Finding the share of Se replaced by S that gives ZnIn2Se4 (P-42m) a chosen Debye temperature

The question here is which share of Se replaced by S sets the Debye temperature of ZnIn2Se4 (P-42m) to 239.5 K, within 3.0 K, and we answer it with PBEsol calculations in VASP 6.6.1. Only the settings 0, 25, 50, 75 and 100 % are open to calculation.

The first run, at 75 %, gives 250.2 K. The value is too high. With only one run we cannot tell the direction, so we try 50 % as well and obtain 237.6 K.

This lies within the tolerance of the target, so the search ends. For exactly 239.5 K, interpolation between the runs suggests about 53.8 %.